Our aim is a maximum zone-centre phonon frequency without LO shift of 407.04 cm⁻¹ for CrSe2 (P6_3/mmc), within 0.60 cm⁻¹, by choosing the biaxial strain in the (0001) plane. We find the right setting through LDA calculations done with CP2K 2026.2. Calculations can be run only at the settings -2, -1, 0, +1 and +2 %.

At 0 %, the first calculation yields 414.12 cm⁻¹.

The value is above the target. With only one run we cannot yet tell the direction, so we try -2 % next, which gives 419.45 cm⁻¹.

If we draw a straight line through the last two results, it meets the target near +2.7 %. We therefore run at +2 %, the closest available setting, and obtain 406.80 cm⁻¹.

This is within the tolerance, so the search ends here.